Candidate by candidate, HSE12s calculations in the unnamed code test 9 point defects in crystals that contain aluminium for a change in volume per atom within 0.10 % of 0.72 %. The following table collects the distance to the site's neighbours of each candidate, as known from earlier calculations.

| candidate | crystal structure | defect | mean distance to neighbours (Å) |
|---|---|---|---|
| AlN | wurtzite | Mn-doped, cell of 72 atoms | 1.96 |
| AlRu | CsCl type | Bi-doped, cell of 32 atoms | 2.81 |
| TiAlCu2 | Heusler | Nb-doped, cell of 32 atoms | 2.65 |
| Al2Pt | antifluorite | Zn-doped, cell of 24 atoms | 2.62 |
| TaAlCo2 | Heusler | Ni-doped, cell of 32 atoms | 2.61 |
| Ti4AlRu5 | P4/mmm | 5% Hf | 2.84 |
| Nb2AlC | P6_3/mmc | 25% Cd | 3.10 |
| Al3InBAs5 | R3m | Ga-doped, cell of 40 atoms | 2.42 |
| Sr3NbAl2O9 | P-3m1 | 16.7% La | 2.70 |

For point defects in crystals that contain aluminium, earlier results link the two properties: where the distance to the site's neighbours is larger, the change in volume per atom is mostly larger too. That pattern steers the search.

The search starts with Zn-doped Al2Pt. Its change in volume per atom is 0.51 %.

That is too low, so we pick a crystal with a larger distance to the site's neighbours: Nb-doped TiAlCu2, with 2.65 Å. It gives 0.45 %.

Against expectation, Nb-doped TiAlCu2 takes the result further from the target. The distance to the site's neighbours clearly does not settle everything, and the search goes on. To raise the value, we try Sr3NbAl2O9 with 16.7% La, with a distance to the site's neighbours of 2.70 Å, which is larger. It returns -0.01 %.

Here the rule of thumb fails: Sr3NbAl2O9 with 16.7% La lands further from the target, and the distance to the site's neighbours proves only a rough guide. The search continues. Since the value lies below the target, we choose Ti4AlRu5 with 5% Hf for its larger distance to the site's neighbours, 2.84 Å. Its result is 0.75 %.

That matches the target of 0.72 %, and the search ends after four runs.